What biaxial strain in the (10-10) plane gives PtRh (R-3m) the density we want?

The aim is to find the biaxial strain in the (10-10) plane that gives PtRh (R-3m) a density of 16.69 g/cm³, within 0.03 g/cm³. This is worked out with a series of calculations using SevenNet-l3i5 in SevenNet. The choice is limited to the settings that can actually be calculated, namely -4.5, -3, -1.5 and 0 %.

We start at 0 % and get 16.50 g/cm³. Physics gives a clear hint here, since stretching a crystal usually lowers its density. As the value so far is too low, the next step is -1.5 %, which yields 16.71 g/cm³. That does it. At -1.5 %, the result of 16.71 g/cm³ meets the target of 16.69 g/cm³, after two runs.